The maximum zone-centre phonon frequency without LO shift of B2PN (P-4m2) as a function of biaxial strain in the (001) plane

At what biaxial strain in the (001) plane does the maximum zone-centre phonon frequency without LO shift of B2PN (P-4m2) reach 900.4 cm⁻¹ within 1.0 cm⁻¹? Runs with PBEsol in VASP 6.6.1 settle this. Calculations are available only at 0, +0.8, +1.6 and +2.4 %, so the answer must be chosen from these settings.

Starting at 0 % gives 909.6 cm⁻¹.

A value above the target at the extreme first setting leaves only the settings on one side. Of these, +0.8 % comes next and yields 900.9 cm⁻¹. This agrees with the target of 900.4 cm⁻¹ within the tolerance, so the search ends after two runs.